Among 11 crystals of space group P3m1 that contain nitrogen, we look for a minimum direct gap of 1.0 eV, allowing a tolerance of 0.1 eV. The minimum direct gap is computed with PBEsol in the unnamed plane-wave code, one candidate at a time.

The table below lists the formation energy of the candidates, as obtained in earlier calculations.

```
candidate	formation energy (eV/atom)
ScIn3N4	-0.4286
Y3ScIn4B4N12	-0.4653
YAlN2	-1.2890
ScAl2InN4	-1.0747
ScBN2	-0.8633
Y3Ga2InN6	-0.8613
Sc4InBN6	-1.0957
AlGa5N6	-0.7314
AlGaInN3	-0.5889
TaInN2	-0.3930
Ga3InN4	-0.3822
```

Earlier results for crystals of space group P3m1 that contain nitrogen show a tendency for the minimum direct gap to be smaller when the formation energy is higher. This is used to guide the selection.

Starting with ScAl2InN4, we obtain a minimum direct gap of 1.6 eV. Because this is too high, the search moves to Y3Ga2InN6, a crystal with a higher formation energy of -0.8613 eV/atom. Its result is 0.9 eV. No further crystals need to be examined, since this one meets the target within the tolerance.